Question: which of 11 crystals that contain indium has an elastic constant C11 of 231.33 GPa, within 6.00 GPa? The elastic constant C11 is calculated for one candidate at a time, with PET-OMat-S in UPET.

Earlier calculations give the volume per atom of each candidate:

\begin{tabular}{lrr}
\hline
candidate & structure & volume per atom (Å³) \\
\hline
In3Au & Pm-3n & 24.57 \\
In6Sb5N & P-4m2 & 32.17 \\
Mn3InC & Pm-3m & 12.03 \\
GaInPt & half-Heusler & 20.58 \\
Ga3In4P7 & R3m & 24.03 \\
InAg6Sn & P4/mmm & 19.23 \\
InAuPd2 & P3m1 & 17.84 \\
TiZnIn2N4 & P-6m2 & 13.64 \\
Mn3Zn2In & P4/mmm & 14.85 \\
YInN2 & P4/mmm & 14.03 \\
Ga3In4AsN6 & R3m & 15.89 \\
\hline
\end{tabular}

Among crystals that contain indium, a larger volume per atom mostly goes with a lower elastic constant C11, according to earlier results. The choice follows this. For InAuPd2, taken first, the elastic constant C11 is 123.58 GPa. The result lies below the target. The next candidate therefore has a smaller volume per atom: TiZnIn2N4, at 13.64 Å³, which gives 230.89 GPa. That matches. Search done after two runs.